Searching crystals that contain fluorine for a target minimum direct gap

Candidates: 11 crystals that contain fluorine. Wanted: a minimum direct gap of 6.113 eV, tolerance 0.200 eV. The minimum direct gap is computed candidate by candidate with HSE03 in the unnamed plane-wave code. Before these calculations, the geometries were relaxed with PBEsol.

Candidates and their known mean atomic mass:

```
candidate            mean atomic mass (u)
In2Pb3O5F2 (I4/mmm)                  80.8
LaSc2F9 (Cmmm)                       33.3
LuSc2F9 (Cmmm)                       36.3
Sc2BiF9 (Cmmm)                       39.2
YSc2F9 (Cmmm)                        29.2
Sc2InF9 (Cmmm)                       31.3
Mg3In2O5F2 (I4/mmm)                  35.0
Ba3In2O5F2 (I4/mmm)                  63.3
SrCa2F6 (P-3m1)                      31.3
BaCa2F6 (P-3m1)                      36.8
Ca2PbF6 (P-3m1)                      44.6
```

Earlier results for crystals that contain fluorine show a trend. Those with a higher mean atomic mass mostly have a smaller minimum direct gap. This guides the choice of the next candidate.

Starting candidate: YSc2F9, with 8.700 eV. That is too high. Next comes a crystal with a higher mean atomic mass: Sc2BiF9, at 39.2 u. It gives 6.057 eV. This is the crystal the search was for. The search ends.